The task is to find which of 10 films that contain antimony has an ionisation energy of 4.94 eV, within 0.02 eV. We calculate the ionisation energy one candidate at a time with HSE06 in VASP 6.6.1. Before these runs, r2SCAN relaxes each crystal structure. We already know the band gap of each candidate from earlier calculations, listed here.

| candidate | crystal structure | film | band gap (eV) |
|---|---|---|---|
| GaIn2Sb3(010) | Imm2 | 13.5 Å | 0.9 |
| AlIn2Sb3(100) | I-4m2 | 9.1 Å | 1.4 |
| CaSb2O6(11-20) | P-31m | 10.6 Å | 3.6 |
| Ge2Sb2Te5(010) | Cm | 6.0 Å | 1.0 |
| GaSb(10-10) | wurtzite | 7.5 Å | 1.2 |
| In3SbAsP(010) | Imm2 | 8.9 Å | 1.3 |
| GaIn3Sb2As2(010) | Cm | 4.4 Å | 1.9 |
| AlGa4Sb5(100) | Imm2 | 8.7 Å | 1.3 |
| Ga3In2SbAs4(11-20) | R3m | 8.4 Å | 1.6 |
| Al4SbAsP2(11-20) | R3m | 10.1 Å | 1.1 |

Within films that contain antimony, a larger band gap mostly means a higher ionisation energy, as earlier results show. This trend steers the selection. First, GaIn3Sb2As2(010) yields 5.35 eV. Too high. The next choice is Ga3In2SbAs4(11-20), with a smaller band gap of 1.6 eV, and it returns 5.24 eV. To bring the value down, we pick a crystal with a smaller band gap, AlIn2Sb3(100) at 1.4 eV. It gives 5.03 eV. Above target. Next comes AlGa4Sb5(100), with a smaller band gap (1.3 eV), and the result is 5.00 eV. The result exceeds the target. We move to a smaller band gap and take GaSb(10-10) (1.2 eV), which yields 4.93 eV. That value meets the target, which identifies this crystal and ends the search.